This entry determines the biaxial strain in the (100) plane at which the mean nearest-neighbour distance of Ta3S2 (Aem2) reaches 2.497 Å, within 0.001 Å, using CHGNet 0.3.0 calculations in the chgnet package. Calculations are available only at the following settings: -3, -1.5, 0, +1.5 and +3 %.

The search begins at +1.5 %, with a result of 2.501 Å. The value so far is too high. Since stretching a crystal usually moves its atoms apart, the next setting is −1.5 %, on the side this points to. It gives 2.486 Å. A straight line through the last two runs reaches the target at about +0.7 %. The nearest available setting is 0 %, which gives 2.495 Å. Between 0 % and +1.5 %, which are neighbours among the available settings, the result passes through 2.497 Å, yet neither run lands within the tolerance. The search ends with 0 % as the closest, at 2.495 Å. Interpolating linearly gives about +0.5 %.

All runs are collected in the following table, in the order carried out.

| strain (%) | mean nearest-neighbour distance (Å) |
|---|---|
| 1.5 | 2.501 |
| −1.5 | 2.486 |
| 0 | 2.495 |